We search for the strain along [001] under uniaxial stress that brings the transverse strain of InAs (zinc blende) to -0.9 %. The tolerance is 0.1 %. All runs use SOGGA in VASP. We can run at -2.4, -1.2, +1.2 and +2.4 %. No other settings are possible.

The first run, at -1.2 %, gives 0.5 %.

The value so far is too high. We know that a crystal that is stretched in one direction usually shrinks across it. This points to +2.4 % as the next setting. It gives -0.9 %. The result lies within the tolerance. No further runs are needed.